# Finding the strain along [001] under uniaxial stress that gives ZrHfSi2Ge2 (C2) a chosen volume per atom

We want the strain along [001] under uniaxial stress at which ZrHfSi2Ge2 (C2) has a volume per atom of 16.951 Å³, give or take 0.010 Å³, and find it with PET-MAD-S 1.6 in UPET. The set of possible runs is fixed: -2.25, -1.5, -0.75 and 0 %.

A first calculation at 0 % yields 17.159 Å³.

The current value is too high. It is known that stretching a crystal usually gives it more volume, so -0.75 % is the sensible next step. The run at -0.75 % gives 17.092 Å³.

The linear estimate based on the last two results is about -2.33 %, so the next run is at -2.25 %, the nearest available setting. It gives 16.957 Å³.

That is within the tolerance, and the search is complete.